**Finding the strain along [001] under uniaxial stress that gives W3MoSi8 (P2/m) a chosen density**

We look for the strain along [001] under uniaxial stress at which the density of W3MoSi8 (P2/m) reaches 8.707 g/cm³, within 0.007 g/cm³, using PET-OMat-S in UPET 0.3.1. We can run at 0, +0.8, +1.6 and +2.4 % only.

A first run at 0 % returns 8.840 g/cm³.

Next comes +0.8 %, chosen because stretching a crystal usually lowers its density and the value so far is too high. This run gives 8.796 g/cm³.

From a straight line through the two latest results, the target should lie near +2.42 %. The closest setting, +2.4 %, gives 8.705 g/cm³.

Since this falls within the tolerance, no further run is needed.